This section identifies which of 10 crystals that contain oxygen has a mean nearest-neighbour distance of 1.852 Å, within 0.010 Å. The mean nearest-neighbour distance is calculated for one candidate at a time with SevenNet-l3i5+D3(BJ) in SevenNet.

The candidates and their previously known mean atomic mass are as follows.

| candidate | structure | mean atomic mass (u) |
|---|---|---|
| NaLiTaNbO6 | R3 | 39.98 |
| Mg3Zn2HgO6 | Cm | 41.69 |
| Be4S3O | P-43m | 18.53 |
| ScInO3 | Cm | 41.55 |
| V2Mo2O11 | R-3m | 31.32 |
| Zr2HfTiO8 | I-42m | 44.73 |
| Sr3Nb2O8 | R-3m | 44.36 |
| ZrTi3O8 | C222 | 30.23 |
| Y4NbBi2SbO14 | C2/m | 55.10 |
| NaLaSn2O6 | I-42m | 49.53 |

Earlier calculations on crystals that contain oxygen indicate that mean atomic mass and mean nearest-neighbour distance mostly rise together: a higher mean atomic mass usually accompanies a larger mean nearest-neighbour distance. The candidates are chosen accordingly.

1. Calculated first, Sr3Nb2O8 has a mean nearest-neighbour distance of 2.002 Å.
2. As the result exceeds the target, the next candidate has a lower mean atomic mass. This is ZrTi3O8, at 30.23 u, which gives 1.949 Å.
3. This is too high, so a crystal with a lower mean atomic mass is taken next: Be4S3O, whose mean atomic mass is 18.53 u. It gives 1.853 Å.

This crystal is therefore the one sought, and the search ends.